The question taken up next concerns BaHfAl2O6 (P4/mmm): which pressure gives it a lattice parameter c of 7.503 Å, to within 0.005 Å? It is settled by calculations with PBE in GPAW. Calculations are available at 0, 2.5, 5 and 7.5 GPa and at no other settings.

The first run, at 7.5 GPa, gives 7.436 Å. With the current result too low, the next step follows from the fact that pressure usually shortens the lattice parameters. That step is 2.5 GPa, and its value is 7.501 Å. This lies within the tolerance of the target, and the search ends after two runs.